Finding the right thickness of a film with (11-20) faces for a target electron affinity of MgZnSeS (P3m1)

At what thickness of a film with (11-20) faces is the electron affinity of MgZnSeS (P3m1) equal to 3.49 eV, within 0.01 eV? We settle this with revPBE+D3(BJ) calculations in VASP 6.6.1. The geometries come from an earlier relaxation with PBE. In this set of calculations, runs are possible at 6, 8.1, 10.1 and 12.1 Å and nowhere in between.

The first run, at 10.1 Å, gives 3.40 eV.

Too low so far. A second run at 12.1 Å, to learn the direction, gives 3.49 eV.

That meets the target: at 12.1 Å, the value is 3.49 eV, after two runs in total.